Selecting from crystals that contain potassium by Young's modulus

We have 13 crystals that contain potassium and want one with a Young's modulus of 264.3 GPa, give or take 6.0 GPa. The Young's modulus is obtained from PBE calculations in Quantum ESPRESSO, for one candidate after another.

The following table collects the volume per atom of the candidates, as found in earlier calculations.

| candidate | volume per atom (Å³) |
|---|---|
| K2S (antifluorite) | 34.3 |
| K2InAgCl6 (Fm-3m) | 28.9 |
| K4H3Br (Pm-3m) | 29.2 |
| KSrCl3 (P4/mbm) | 33.9 |
| KYF4 (R-3m) | 16.5 |
| KI (rock salt) | 45.8 |
| KTlCl2 (P-3m1) | 33.5 |
| K2CaIN (P4/mmm) | 31.4 |
| KMnF3 (cubic perovskite) | 15.3 |
| KAlF4 (I-4m2) | 16.8 |
| K2AlAgCl6 (Fm-3m) | 26.1 |
| KBiO3 (cubic perovskite) | 15.6 |
| KNaNbSbO6 (F-43m) | 12.7 |

In earlier results for crystals that contain potassium, candidates with a larger volume per atom have mostly had a lower Young's modulus, which points the search in a useful direction. We calculate K2S first and obtain 25.2 GPa. Too low. The next candidate, KMnF3, has a smaller volume per atom (15.3 Å³) and gives 69.6 GPa. Since this falls short, we choose a candidate with a smaller volume per atom, namely KNaNbSbO6 (12.7 Å³). Its result is 266.8 GPa. The search is therefore over: this crystal meets the requirement.